The question considered here is which strain along [001] under uniaxial stress gives HfTiO4 (P2/c) a uniaxial stress of 1.02 GPa, to within 0.20 GPa. It is answered with MACE-MPA-0 calculations carried out in MACE. The set of settings at which calculations were possible is limited to -1, -0.5, +0.5 and +1 %.

The first calculation, at −1 %, gives −2.37 GPa.

The value obtained so far is too low. Since more stretching needs more tensile stress, the next run uses +0.5 %, which gives 1.15 GPa.

With this result inside the tolerance, the search is complete after two runs.